### Setting the work function of HfMoCN (P3m1) by varying the thickness of a film with (11-20) faces

At which thickness of a film with (11-20) faces does the work function of HfMoCN (P3m1) reach 4.093 eV, within 0.009 eV? Runs with LDA in VASP answer this. Runs are restricted to 4.4, 5.9, 7.4 and 8.8 Å, and the search is confined to these settings.

Starting at 5.9 Å, the result is 4.177 eV.

That lies above the target. To find the direction, a second run is made at 8.8 Å, and it gives 4.277 eV.

Wrong direction. Going to the other side, at 4.4 Å, the result is 4.088 eV.

That result is within the tolerance, and the search stops after three runs.